### The share of Pb replaced by Mg required for a set mean nearest-neighbour distance in PbSe (rock salt)

We seek the share of Pb replaced by Mg at which PbSe (rock salt) has a mean nearest-neighbour distance of 2.731 Å, to within 0.020 Å. The mean nearest-neighbour distance is calculated with PET-OMAD-S using UPET 0.3.1. Consider only 0, 25, 50, 75 and 100 %, since runs at any other setting are not possible here.

Start with 25 %. The result is 2.993 Å. The value is above the target, and a single point gives no direction. We therefore try 75 %, which gives 2.836 Å.

Right direction, too small a step. At 100 % the calculation gives 2.723 Å. The result is within the tolerance of the target value, so no further run is needed. The search took three runs. An interpolation between the calculated points places an exact 2.731 Å at roughly 98.2 %.